Target volume per atom: a search through crystals of space group Cm

The question is which of 15 crystals of space group Cm has a volume per atom of 23.44 Å³, within 0.70 Å³. The volume per atom is calculated with PET-OMat-S in UPET, one candidate at a time. For each candidate, the mean atomic mass is already known. It is given below.

| candidate | mean atomic mass (u) |
|---|---|
| CdZnS2 | 60 |
| Mg2Cd3Te4Se | 98 |
| Ta2WMo2 | 148 |
| ZrHfO4 | 56 |
| Ta2Nb2SbAs4P3 | 89 |
| Al3AsP2 | 36 |
| Zn3CdO4 | 47 |
| Si3Ge6C | 53 |
| Al3Ga2As3N2 | 47 |
| Y3Sc2InN6 | 46 |
| Zr2HfTiN4 | 58 |
| Ir3Te5Se | 144 |
| Ag2As2TeSe2S3 | 75 |
| CrAlB3 | 22 |
| AlGa2As2P | 58 |

Among crystals of space group Cm, a higher mean atomic mass mostly goes with a larger volume per atom. Earlier results show this. The search uses it as a guide.

The first calculation is for Si3Ge6C. The result is 20.01 Å³. Too low. The next pick is Ag2As2TeSe2S3, whose mean atomic mass is higher, at 75 u. It gives 27.91 Å³. The target should lie near a mean atomic mass of 63 u, by a straight line through the last two results. CdZnS2 has 60 u, the nearest value left. The calculation gives 23.06 Å³. This crystal matches the target of 23.44 Å³. The search is complete after three runs.